We searched for the biaxial strain in the (10-10) plane that brought the strain normal to the plane of TaNbMoP3 (R3) to -1.974 %, within 0.200 %, using SevenNet-0 calculations performed with SevenNet. The grid of settings comprised -1.6, -0.8, +0.8 and +1.6 % only.

The search began at -0.8 %, where the value was 1.051 %.

The run so far had given a value that was too high. The next setting, +0.8 %, was taken on the side indicated because a crystal that is stretched in a plane usually gets thinner across it. It yielded -0.959 %.

A straight line through the last two runs reached the target at about +1.61 %. The nearest available setting was +1.6 %, which gave -1.857 %.

With this result inside the tolerance, the search ended.